I searched 16 crystals that contain copper for a density of 3.596 g/cm³ within 0.200 g/cm³. The density of each candidate was computed individually with AM05 in SIESTA. The following table gives the known mean atomic mass for every candidate.

```
candidate   structure  mean atomic mass (u)
AlCu3           Fm-3m                  54.4
Ti2CuS4        spinel                  41.1
Cs2InCuBr6      Fm-3m                  92.4
InCu2            C2/m                  80.6
Cu5Sn             R32                  72.7
CdCu2SnSe4      I-42m                  84.3
YSc2Cu3O6        C2/m                  38.8
Hf2Cu          I4/mmm                 140.2
CdCuS2           P3m1                  60.0
Cu6SiSn          Pmm2                  66.0
Cu3AgBr4        P-43m                  77.3
ScCu        CsCl type                  54.3
Cu2ZnSnS4       I-42m                  54.9
CuI          wurtzite                  95.2
LiTi4CuS8       F-43m                  37.0
Cu2Ag          P4/nmm                  78.3
```

In earlier results for crystals that contain copper, those with a higher mean atomic mass mostly had a higher density. I relied on this when choosing the next candidate.

A first calculation for Cu2ZnSnS4 gave 4.587 g/cm³.

To bring the value down, I chose Ti2CuS4, whose mean atomic mass is lower at 41.1 u. Its result was 3.928 g/cm³.

This is too high, so I turned to a crystal with a lower mean atomic mass: LiTi4CuS8, whose mean atomic mass is 37.0 u. It gave 3.468 g/cm³.

With this result inside the tolerance, this crystal is the one sought, found after three runs.